Tuning the lattice parameter c of AlGaInN3 (P3m1) by pressure

We search for the pressure that brings the lattice parameter c of AlGaInN3 (P3m1) to 16.24 Å ± 0.01 Å, using PBE in VASP. No settings other than 0, 1.5, 3 and 6 GPa can be run.

The search begins at 6 GPa, with a result of 16.07 Å. The value so far is too low. Since pressure usually shortens the lattice parameters, the next run uses 3 GPa, which gives 16.15 Å. The last two runs, joined by a straight line, point to about -0.4 GPa. At 0 GPa, the nearest setting available, the result is 16.24 Å. This meets the target within the tolerance, which ends the search.